Task: find the strain along [0001] under uniaxial stress at which the volume per atom of Ga5As2P3 (R3m) reaches 21.86 Å³ within 0.01 Å³, using CHGNet 0.3.0 calculations in the chgnet package. Runs can be made at -1, -0.5, 0, +0.5 and +1 % only.

The run at 0 % comes out at 21.80 Å³. Value too low. Since stretching a crystal usually gives it more volume, next: +0.5 %, giving 21.84 Å³. Not far enough yet. Further on, at +1 %, the result is 21.90 Å³. No setting meets the tolerance. +0.5 % and +1 % are neighbours whose results bracket 21.86 Å³, and the closer one is +0.5 % (21.84 Å³). Linear interpolation puts the target near +0.67 %.